At which biaxial strain in the (100) plane does the strain normal to the plane of Sc3Al2N5 (C2/m) reach -1.2 %, within 0.2 %? PET-OMAD-S calculations in UPET answer this. The entries for this crystal cover -3, -1.5, +1.5 and +3 % and no other settings.

First run: -3 %, giving 1.7 %. So far the value is too high. It is known that a crystal that is stretched in a plane usually gets thinner across it. Accordingly -1.5 % is tried next and yields 0.8 %.

By linear estimate from the last two runs, the target lies near +1.8 %. The run at +1.5 %, the closest setting available, gives -0.7 %. Drawing a straight line through the last two runs puts the target near +2.5 %. The closest available setting is +3 %, which gives -1.3 %. The result meets the target of -1.2 % within the tolerance. The search is complete.